### Finding a target maximum zone-centre phonon frequency without LO shift among crystals that contain molybdenum

The task is to find, among 13 crystals that contain molybdenum, a crystal with a maximum zone-centre phonon frequency without LO shift of 231.78 cm⁻¹, within 20.00 cm⁻¹. We calculate the maximum zone-centre phonon frequency without LO shift for one candidate after another, with SevenNet-l3i5 in SevenNet 0.13.0.

Before starting, it helps to recall the volume per atom of the candidates, known from earlier calculations:

| candidate | structure | volume per atom (Å³) |
|---|---|---|
| Rb4MoS4 | P-43m | 34.987 |
| WMo | CsCl type | 16.036 |
| TaWMo2As4 | P-6m2 | 20.502 |
| ZrMoCN | P3m1 | 11.861 |
| Cr2WMoN4 | P3m1 | 9.352 |
| BaMo2As2 | I4/mmm | 23.150 |
| FeNiMo4B4 | C2/m | 10.408 |
| TaMoN2 | P-3m1 | 10.915 |
| TiNiMo2Ge8 | Pm | 16.390 |
| Co2MoSi | Heusler | 12.272 |
| Cu2Ir2W3Mo | Pm | 14.692 |
| Ta5MoN6 | P-31m | 10.845 |
| HfTi2MoO8 | Cmmm | 11.581 |

For crystals that contain molybdenum, earlier results suggest a simple trend: the volume per atom and the maximum zone-centre phonon frequency without LO shift tend to move in opposite directions, so a larger volume per atom mostly means a lower maximum zone-centre phonon frequency without LO shift. We let this trend guide the search.

We start the search with Ta5MoN6 and obtain 650.88 cm⁻¹. Since the value is too high, the next candidate should have a larger volume per atom. We take BaMo2As2, with 23.150 Å³, which gives 229.08 cm⁻¹. This crystal is the one we were looking for, so the search ends here.